Search among 9 crystals that contain gallium for a band gap of 1.495 eV, tolerance 0.020 eV. Method: PBE0 in PySCF 2.15.1, one candidate per run. All geometries come from a prior relaxation with LDA.

Candidates and their known mean atomic mass:

```json
[
  {"candidate": "Ga4SbP3", "structure": "P-43m", "mean atomic mass (u)": 61.7},
  {"candidate": "GaIn3As4", "structure": "P-43m", "mean atomic mass (u)": 89.2},
  {"candidate": "GaSb", "structure": "zinc blende", "mean atomic mass (u)": 95.7},
  {"candidate": "GaInAs2", "structure": "P-4m2", "mean atomic mass (u)": 83.6},
  {"candidate": "Ga3InAs4", "structure": "P-43m", "mean atomic mass (u)": 78.0},
  {"candidate": "Ga3InSbP3", "structure": "R3m", "mean atomic mass (u)": 67.3},
  {"candidate": "Ga2In2SbP3", "structure": "Cmm2", "mean atomic mass (u)": 73.0},
  {"candidate": "GaAs", "structure": "zinc blende", "mean atomic mass (u)": 72.3},
  {"candidate": "GaIn3SbP3", "structure": "R3m", "mean atomic mass (u)": 78.6}
]
```

Earlier results on crystals that contain gallium are used here. In that group, the band gap is mostly smaller where the mean atomic mass is higher.

1. Run 1 is Ga3InSbP3. The band gap comes out at 1.659 eV.
2. Too high. Next is a crystal with a higher mean atomic mass: Ga2In2SbP3, at 73.0 u. It gives 1.499 eV.

This crystal fits the target 1.495 eV. The search ends here, after two runs.